## Mean nearest-neighbour distance of ZnO (wurtzite) tuned by biaxial strain in the (0001) plane

Goal: a mean nearest-neighbour distance of 1.9973 Å (within 0.0020 Å) for ZnO (wurtzite), to be reached by adjusting the biaxial strain in the (0001) plane. All runs used WC in SIESTA. Settings available for the runs: -3, -1.5, 0, +1.5 and +3 %. Nothing in between could be run.

Run 1 was made at 0 % and gave 1.9752 Å. Since the value was too low and stretching a crystal usually moves its atoms apart, the setting was moved to +1.5 %. That run gave 1.9835 Å. A linear estimate placed the target at about +4.0 %. The run was made at +3 % instead, as the nearest possible setting, and gave 1.9959 Å. This result was close enough to the target of 1.9973 Å, within the tolerance, and the search was finished.